**Target mean nearest-neighbour distance of LiCd (Fd-3m) and the corresponding thickness of a film with (111) faces**

The task is to find the thickness of a film with (111) faces at which the mean nearest-neighbour distance of LiCd (Fd-3m) reaches 2.771 Å, to within 0.008 Å. Calculations with PBE in GPAW 26.7.0 are used to answer it. The settings that can be calculated are 3.9, 7.8, 11.6 and 15.5 Å. Values in between cannot be run.

We began at 11.6 Å, which gives 2.833 Å.

The result exceeds the target, but one run cannot show the trend. A second run at 7.8 Å gives 2.769 Å. This meets the target of 2.771 Å within tolerance. The search is complete after two runs.